Calculations with PBEsol+SOC in VASP are used, one candidate at a time, to find which of 8 crystals of three elements has a minimum direct gap of 1.2 eV to within 0.1 eV. The crystal structures had been relaxed beforehand with PBE. Already known for all candidates, the mean atomic mass is collected in the table below.

```
candidate,mean atomic mass (u)
Al3InSb4 (R3m),85.35
Mg2AsF (R3m),35.63
Cd2SeS (P3m1),83.96
Zn2SeS (P3m1),60.45
Pb2SeS (P3m1),131.36
Mg2SeS (P3m1),39.91
Mg2AsI (R3m),62.61
LaAlO3 (cubic perovskite),42.78
```

Within crystals of three elements, earlier results show that the minimum direct gap is mostly smaller where the mean atomic mass is higher. This tendency guides the selection. The first candidate is Mg2AsI, with a minimum direct gap of 0.5 eV. Since the value is too low, a crystal with a lower mean atomic mass is chosen next. This is Mg2SeS, with 39.91 u, and it gives 2.5 eV. According to a linear estimate from the last two results, the target lies at a mean atomic mass of about 54.66 u. Among those left, Zn2SeS is nearest (60.45 u) and gives 1.2 eV. This crystal is therefore the one that was sought.